# Finding the number of layers that gives PtS2 (CdI2 type) the wanted minimum direct gap

The question is at which number of layers the minimum direct gap of PtS2 (CdI2 type) reaches 1.831 eV, within 0.050 eV. I answered it with LDA (VWN) calculations in FLEUR MaX-R8.1. For the geometries, I used structures that had already been relaxed with PBE+D3(BJ), a different method. The calculations can only be done at 1, 2, 3 and 5 layers. Any answer has to come from that set.

First run: 3 layers, giving 1.029 eV.

That falls short of the target. To find the direction, the second run is at 5 layers, giving 0.832 eV.

That went the wrong way, so the next setting is 1 layer, on the opposite side. It comes out at 1.839 eV.

Good enough, as it's inside the tolerance, and the search ends there.